### A wanted minimum direct gap among crystals of three elements

Target: a minimum direct gap of 4.943 eV, tolerance 0.080 eV, among 10 crystals of three elements. The calculations use r2SCAN in VASP 6.6.1 and treat one candidate at a time. The geometries are those relaxed beforehand with PBE.

The table gives the known mean atomic mass of each candidate.

```
candidate,mean atomic mass (u)
Sc3GaN4 (P-6m2),32.58
SiTeO4 (Cmmm),36.61
ZnSO4 (F-43m),26.91
ZrTi3O8 (Cm),30.23
ZnTeO4 (Pnma),42.83
AlSbO4 (P6_3mc),35.46
SrTiO3 (cubic perovskite),36.70
GaBiO4 (P3_121),57.12
Sc6InN7 (R-3m),34.47
Si2SnC3 (P3m1),35.15
```

Among crystals of three elements, earlier results show that a higher mean atomic mass mostly goes with a smaller minimum direct gap. This guides the choice.

1. The first calculation treats AlSbO4 and yields 3.230 eV.
2. The value is too low. Next comes ZnSO4, with a lower mean atomic mass of 26.91 u, and it gives 4.927 eV.

The result matches the target of 4.943 eV within the tolerance. This is the crystal the search looks for.